The question here is what biaxial strain in the (110) plane brings the volume per atom of GaAs (zinc blende) to 23.5 Å³, within 0.1 Å³. Runs with PBE in GPAW are used to find it. The settings covered by the runs are -1.2, 0, +1.2 and +2.4 %. No other settings can be checked with this data.

At +2.4 %, the first calculation gives 24.9 Å³. Because stretching a crystal usually gives it more volume, a value that is too high tells us which side to search next. The next setting is 0 %, with a result of 24.0 Å³. From a straight line through the last two points, the target lies at about -1.3 %. The run at -1.2 %, which is closest to that, gives 23.6 Å³. The result is within the tolerance, so the search stops here.